Search over the biaxial strain in the (001) plane for a target mean nearest-neighbour distance of Mn2ZnAl4Ni (Pmmm)

The question was at which biaxial strain in the (001) plane Mn2ZnAl4Ni (Pmmm) would have a mean nearest-neighbour distance of 2.5921 Å, to within 0.0009 Å. Calculations with PBE in VASP were used to answer it. Calculations could be done only for the settings -4.5, -3, -1.5 and 0 %, and no values between or beyond these were available.

The first run, at 0 %, gave 2.5876 Å. Since the first run had been at the end of the available settings and its value was too low, the remaining candidates all lay on one side. Running -3 % next gave 2.5989 Å. From a straight line through the two most recent runs, the target lay at about -1.2 %. The next run was made at -1.5 %, the nearest available setting, and gave 2.5925 Å. At -1.5 % the value was 2.5925 Å, which met the target. The search took three runs.

All the runs described above are listed in the table below, in the order in which they were carried out.

```
strain (%)	mean nearest-neighbour distance (Å)
0	2.5876
-3	2.5989
-1.5	2.5925
```